Matching a desired volume per atom within a set of crystals of two elements

In this example we ask which of 8 crystals of two elements has a volume per atom of 18.07 Å³, within 0.80 Å³. The volume per atom is calculated for one candidate at a time, using PBE+D3(BJ) in the unnamed plane-wave code. For every candidate the mean atomic mass is already known, as listed in the following table.

```
candidate             mean atomic mass (u)
Al2Cu (I4/mcm)                        39.2
NaC12 (P6/mmm)                        12.9
NiSi (Pnma)                           43.4
CoSi2 (fluorite)                      38.4
SnTe (rock salt)                     123.2
HgTe (P3_221)                        164.1
Sb2Te3 (tetradymite)                 125.3
PbI2 (2H-MoS2 type)                  153.7
```

For crystals of two elements, earlier results suggest a simple rule: where the mean atomic mass is higher, the volume per atom is mostly larger as well. We let this rule guide the search.

The first candidate is NaC12, with a calculated volume per atom of 9.50 Å³. Because this is too low, the next run is for NiSi, a crystal with a higher mean atomic mass (43.4 u). It yields 11.80 Å³. The last two results define a straight line, which reaches the target at a mean atomic mass of approximately 126.5 u. The remaining candidate nearest to this is Sb2Te3, with 125.3 u, and it gives 31.49 Å³. Since the value is too high, the next candidate should have a lower mean atomic mass. We take SnTe (123.2 u) and find 31.37 Å³. After four runs, the search can be brought to a close. The results so far, read together with the guiding rule, place the mean atomic mass of the wanted crystal between 43.4 u and 123.2 u. None of the candidates not yet tried lies in this interval. The nearest value obtained was that of NiSi, at 11.80 Å³.